Among 11 crystals of space group I-4, the one with a minimum direct gap of 3.96 eV, within 0.20 eV, is sought. The minimum direct gap is calculated for one candidate at a time with HSE06@PBE in GPAW. The geometries were not relaxed in these calculations but had been optimized earlier with PBEsol. The candidates are listed below together with their mean atomic masses, which are known in advance.

| candidate | mean atomic mass (u) |
|---|---|
| SnSiO4 | 35 |
| LiLaW2S8 | 64 |
| SrZrHfPbO6 | 66 |
| GaInAg2Se4 | 90 |
| AlPS4 | 31 |
| AlPO4 | 20 |
| HfSnSe4 | 102 |
| AlHgBiTe4 | 135 |
| AlPSe4 | 62 |
| Al2HgS4 | 55 |
| HfZn4SiO8 | 43 |

Earlier results for crystals of space group I-4 show that those with a higher mean atomic mass mostly have a smaller minimum direct gap. This was used to guide the choice of candidates.

The first candidate is GaInAg2Se4, for which a minimum direct gap of 1.04 eV is obtained.

This result is too low, so a crystal with a lower mean atomic mass is taken next: HfZn4SiO8, with a mean atomic mass of 43 u. It gives 4.36 eV.

The straight line through the latest two results reaches the target near a mean atomic mass of 49 u. Al2HgS4, whose mean atomic mass of 55 u is the closest of the remaining candidates, is calculated next and gives 3.29 eV.

A mean atomic mass between 43 u and 55 u is indicated by the search rule together with the results obtained so far. Since no untried candidate has a mean atomic mass within these bounds, no further calculations were carried out. The closest result, 4.36 eV, was obtained for HfZn4SiO8.